# Finding the strain along [11-20] under uniaxial stress at which Si5GeC6 (P3m1) reaches a given volume per atom

At what strain along [11-20] under uniaxial stress does the volume per atom of Si5GeC6 (P3m1) reach 10.57 Å³, to within 0.02 Å³? We answer this with calculations using PBEsol in Quantum ESPRESSO. The setting cannot be varied freely here, because results can be obtained at -3, -1.5, 0, +1.5 and +3 % and at no other values.

A first calculation at +3 % yields 10.80 Å³.

So far the value is too high. Since stretching a crystal usually gives it more volume, the next setting should lie on the side that corrects this, and we therefore try 0 %, which gives 10.58 Å³.

This is within the tolerance of the target, so the search ends here.